The task is to find, among 11 crystals that contain iron, one with a transverse speed of sound of 2.327 km/s, within 0.020 km/s. Candidates are calculated one by one with SevenNet-0 in SevenNet 0.13.0. The following table gives the mean atomic mass, known in advance, for all candidates:

| candidate | structure | mean atomic mass (u) |
|---|---|---|
| MnFeCo2Pt4 | Pmm2 | 126.1 |
| La3Fe4Ir4B6 | Fmm2 | 86.7 |
| FeCo3Ni3 | R3m | 58.4 |
| MnFeCo3Ni3 | R-3m | 58.0 |
| Fe2NiCu2 | Immm | 59.5 |
| FeCo2Pd | P4mm | 70.0 |
| HfFeIr6 | Fm-3m | 173.5 |
| Fe2TeSO8F2 | C2 | 31.2 |
| FeCo3 | C2/m | 58.2 |
| MnCr4FeS8 | F-43m | 41.1 |
| Fe2PdPt | Pmmm | 103.3 |

We rely on a trend seen in crystals that contain iron. There, the transverse speed of sound is mostly lower when the mean atomic mass is higher. The trend applies only to crystals that contain iron.

HfFeIr6 is calculated first and gives 1.997 km/s.

The result is below the target, so we pick a crystal with a lower mean atomic mass. This is MnFeCo2Pt4, with 126.1 u. It yields 1.722 km/s.

MnFeCo2Pt4 does not follow the rule of thumb. Its result lies further from the target. The mean atomic mass is clearly not the only factor, and the search goes on. Since the result is too low, the next choice is MnCr4FeS8, with a lower mean atomic mass of 41.1 u. The calculation gives 2.495 km/s.

By a linear estimate, the target corresponds to a mean atomic mass of about 59.6 u. Among those left, Fe2NiCu2 (59.5 u) is closest. The calculation gives 2.279 km/s.

A linear estimate from the last two results points to a mean atomic mass of about 55.4 u. The closest candidate left is MnFeCo3Ni3, with 58.0 u. Its result is 2.317 km/s.

This crystal meets the target. No further candidates are needed.